### Y2Si2O7 (C2/m): the biaxial strain in the (001) plane required for a given volume per atom

For Y2Si2O7 (C2/m), the biaxial strain in the (001) plane was sought at which the volume per atom equals 13.11 Å³, within 0.02 Å³. The answer was obtained from PET-MAD-S 1.6+D3(BJ) calculations in UPET 0.3.1. The answer has to be looked for among -1.5, 0, +1.5 and +3 %, since runs are possible at these settings only.

A first run was made at -1.5 % and gave 12.77 Å³. It is known that stretching a crystal usually gives it more volume. With the current value too low, the search was therefore moved to 0 %, where 12.94 Å³ was found. The last two runs, joined by a straight line, reach the target at about +1.5 %. The run at +1.5 %, the nearest available setting, gave 13.10 Å³. With this result the target of 13.11 Å³ is reached within the tolerance, and the search was ended after three runs.